Here we search for the biaxial strain in the (0001) plane at which the in-plane stress of GaSe (R3m) equals −2.40 GPa to within 0.20 GPa, using PBE+D3(BJ) in VASP. Calculations are only available at the following settings: -2, -1, +1 and +2 %.

The starting point is +2 %, with a result of 2.01 GPa. So far the result is too high. We know that more stretching needs more tensile stress, and that points the search toward +1 %. The run with +1 % gave 1.04 GPa. The linear estimate from the last two runs is about −2.5 %. The nearest setting we can use is −2 %, and it gives −2.39 GPa. That is within the tolerance, so the search stops here.